The runs below search 13 films that contain gallium for one with an ionisation energy of 5.460 eV, within 0.050 eV. Candidates are taken in turn, and each is calculated with PBEsol in GPAW. The following table lists the candidates together with their mean nearest-neighbour distance, which earlier calculations had already provided.

\begin{tabular}{lrrr}
\hline
candidate & crystal structure & film & mean nearest-neighbour distance (Å) \\
\hline
Ga2CS(11-20) & R3m & 10.5 Å & 2.064 \\
ZnGa2S4(101) & I-42m & 4.7 Å & 2.208 \\
Al2GaAs3(11-20) & P3m1 & 4.0 Å & 2.404 \\
GaAlAs2(110) & Pmn2\_1 & 3.6 Å & 2.437 \\
GaP(110) & zinc blende & 11.7 Å & 2.357 \\
GaIn2Sb3(100) & Imm2 & 4.5 Å & 2.673 \\
Ga6SbAs5(10-10) & P31m & 12.1 Å & 2.459 \\
Ga2InSb2As(11-20) & P3m1 & 8.6 Å & 2.575 \\
Ga2SeS2(010) & Cc & 13.1 Å & 2.313 \\
Ga3In2SbAs4(010) & Cm & 4.2 Å & 2.476 \\
GaSb(11-20) & wurtzite & 12.9 Å & 2.629 \\
Al2Ga2InAs5(11-20) & R3m & 4.1 Å & 2.428 \\
Ga2Se3(0001) & P6\_122 & 9.6 Å & 2.391 \\
\hline
\end{tabular}

In earlier results for films that contain gallium, a lower ionisation energy mostly appears together with a larger mean nearest-neighbour distance, and the search used this relation to decide which candidates to calculate.

1. The search starts with Ga3In2SbAs4(010), whose ionisation energy comes out at 5.116 eV.
2. Since the value lies below the target, the search moves to a smaller mean nearest-neighbour distance and takes GaP(110) (2.357 Å), which yields 5.354 eV.
3. From a straight line through the previous two points, the target should correspond to a mean nearest-neighbour distance of about 2.304 Å. The candidate nearest to this is Ga2SeS2(010), with 2.313 Å, which gives 6.040 eV.

The search ended after three runs without a match. Taken together, the results so far and the rule that guided the search point to a crystal with a mean nearest-neighbour distance between 2.313 Å and 2.357 Å, but none of the untried candidates falls in that range. The closest result was that of GaP(110), at 5.354 eV.